I ask at which biaxial strain in the (001) plane the band gap of AlWO4 (C2/m) reaches 2.365 eV, within 0.002 eV, and answer it with HSE06 calculations in VASP. For this question I am restricted to runs at -1.2, 0, +1.2 and +2.4 %.

The first run, at 0 %, gives 2.359 eV.

Too low. To find the direction I need a second point, and at +2.4 % I obtain 2.280 eV.

The last step went the wrong way, so I turn to -1.2 %, on the other side. It gives 2.365 eV.

The result falls inside the tolerance, and I stop the search at this point.